The question is which of 11 crystals of three elements has an elastic constant C13 of 23 GPa, within 3 GPa. I calculated the elastic constant C13 one candidate at a time with MACE-MPA-0+D3(BJ) in MACE 0.3.16. Here is the formation energy for each candidate, taken from earlier calculations:

| candidate | formation energy (eV/atom) |
|---|---|
| B2PN (P-6m2) | 0.0564 |
| Ga3In5Se8 (P3m1) | -0.5210 |
| Rb3AuO2 (R-3c) | -1.0985 |
| CuAgCl2 (P4/mmm) | -0.3906 |
| GaInTe2 (R3m) | -0.3058 |
| Zr3Si3N8 (P-6) | -1.1798 |
| B6PN5 (P-6m2) | -0.6340 |
| SrCa2Se3 (P-3m1) | -2.1296 |
| GeSn2Se6 (P-31m) | -0.3303 |
| AlNO4 (P3_121) | -1.1642 |
| Mg3Zn2O5 (R-3m) | -2.3744 |

Among crystals of three elements, a higher formation energy has mostly gone with a lower elastic constant C13 in earlier results. I relied on that when picking candidates.

I started with Ga3In5Se8, which gives 11 GPa. That is too low. The next candidate has a lower formation energy. It is B6PN5, at -0.6340 eV/atom, and it gives 10 GPa. That result for B6PN5 goes against the trend, so the formation energy alone doesn't decide it. I continued from this point. To bring the value up, Rb3AuO2 is chosen for its lower formation energy (-1.0985 eV/atom). Result: 22 GPa. This crystal is the one I was searching for.